The task is to find, among 10 crystals of space group R3m that contain tellurium, a crystal with a bulk modulus of 33.34 GPa within 0.60 GPa. We calculate one candidate after another with PET-OMat-S, using UPET 0.3.1. The following table shows the mean nearest-neighbour distance of the candidates, which earlier calculations provide.

```
candidate,mean nearest-neighbour distance (Å)
ZnCd3Te3Se,2.73
GePbTeS,2.85
Zn5Te3Se2,2.56
MgZn4Te5,2.69
MgZnTeSe,2.57
GeSn4Te4S,2.97
Be4CdTeS4,2.19
Sn4Te3S5,2.70
MgCd3Hg3Te7,2.86
Zn3HgTe3Se,2.66
```

Earlier results for crystals of space group R3m that contain tellurium show that those with a larger mean nearest-neighbour distance mostly have a lower bulk modulus. I use this to guide the choice.

For the first candidate, MgZnTeSe, we obtain 42.61 GPa. With the result above the target, we turn to a larger mean nearest-neighbour distance. The candidate MgCd3Hg3Te7 has a mean nearest-neighbour distance of 2.86 Å and gives 33.28 GPa. That is close enough to 33.34 GPa, and the search ends with this crystal.